Adjusting the strain along [001] under uniaxial stress until Ti3NiSi4 (Pm) has the required transverse strain

The question is which strain along [001] under uniaxial stress gives Ti3NiSi4 (Pm) a transverse strain of 0.255 %, to within 0.050 %. I answered it with PBE calculations in VASP 6.6.1. Runs are only available at -1.5, -0.75, +0.75 and +1.5 %.

At +0.75 % the result is -0.266 %. Since a crystal that is stretched in one direction usually shrinks across it and the value so far is too low, -1.5 % is the next setting to try. It gives 0.551 %. Drawing a straight line through the last two results gives about -0.68 %. At -0.75 %, the closest setting, the result is 0.272 %. That meets the target of 0.255 % within the tolerance, so no further runs are needed.